**Searching crystals that contain bismuth for a target minimum direct gap**

The aim is to find, among 10 crystals that contain bismuth, a crystal whose minimum direct gap comes to 0.59 eV within 0.09 eV. The minimum direct gap of one candidate at a time is calculated with rev-vdW-DF2 in VASP 6.6.1. For each candidate, the formation energy is already available from earlier calculations and is collected in the table that follows.

| candidate | structure | formation energy (eV/atom) |
|---|---|---|
| GeBiSb3Te7 | P3m1 | -0.146 |
| Bi4Te3O3 | R3m | -0.586 |
| Cd3Bi2S2Cl8 | C2/m | -1.001 |
| SnBiPS6 | R3 | -0.263 |
| Zn3Bi2S2Cl8 | C2/m | -1.010 |
| WSiBi2O8 | Pm | -1.973 |
| Sc3BiTe4Se2 | R3m | -1.077 |
| BiSbS3 | R3m | -0.411 |
| Hg3Bi2S2Cl8 | C2/m | -0.845 |
| MnBiS3 | C2/m | -0.471 |

In earlier results for crystals that contain bismuth, a smaller minimum direct gap mostly appears together with a higher formation energy, and the search used this relation to decide which candidates to calculate. The search starts with BiSbS3, whose minimum direct gap comes out at 0.41 eV. To bring the value up, the search turns to MnBiS3, which has a lower formation energy of -0.471 eV/atom. Its result is 0.65 eV. This crystal is the one that was looked for, and the search stopped here.